The share of Pb replaced by Sn that brings Pb4SeS3 (Pm-3m) to the wanted mean nearest-neighbour distance

At what share of Pb replaced by Sn does Pb4SeS3 (Pm-3m) reach a mean nearest-neighbour distance of 3.036 Å, to within 0.004 Å? I run PBE calculations in VASP to answer that. Keep in mind that the setup allows 0, 25, 50, 75 and 100 % and nothing else.

The first result, at 25 %, is 3.016 Å.

The value lies below the target. To find the direction, I add a run at 50 %, which gives 2.991 Å.

A straight line through the last two results points to about 5 %. I run 0 %, the closest setting available, and it gives 3.034 Å.

It falls within the tolerance, which ends the search after three runs.

The table below lists all the runs I describe above, in the order I ran them.

| share replaced (%) | mean nearest-neighbour distance (Å) |
|---|---|
| 25 | 3.016 |
| 50 | 2.991 |
| 0 | 3.034 |